Minimum direct gap of Si2GeN4 (Cc) as a function of biaxial strain in the (001) plane

At which biaxial strain in the (001) plane does the minimum direct gap of Si2GeN4 (Cc) reach 3.61 eV, within 0.01 eV? Calculations with PBE+D3(BJ) in GPAW 26.7.0 answer this. Before these calculations, the structures had been relaxed with PBEsol. Calculations can be done for -2.25, -1.5, -0.75 and 0 % and for no other setting.

We start at −2.25 %. The result is 3.70 eV. The first run sat at the edge of the available settings. Its value came out too high. All remaining candidates lie on one side, and −1.5 % is next. It yields 3.67 eV. By a linear estimate, the target lies at about 0.00 %. The next run is at 0 %, the nearest available setting. It yields 3.52 eV. The last two runs, joined by a straight line, hit the target near −0.90 %. The closest available setting is −0.75 %, which gives 3.61 eV. This is within the tolerance of the target, 3.61 eV. The search ends here, after four runs.